Using SIESTA 5.4.2 with PBE+D3(BJ), runs for BaSn2PbO6 (Pmm2) at different values of pressure are made until the lattice parameter c comes within 0.0070 Å of 4.0449 Å. Only 0, 4, 8 and 16 GPa are available as settings for the runs.

A first run is made at 8 GPa and gives 4.1047 Å.

Because pressure usually shortens the lattice parameters, a value that is too high means stepping toward 16 GPa. Result: 4.0442 Å.

Close enough to 4.0449 Å. Done after two runs.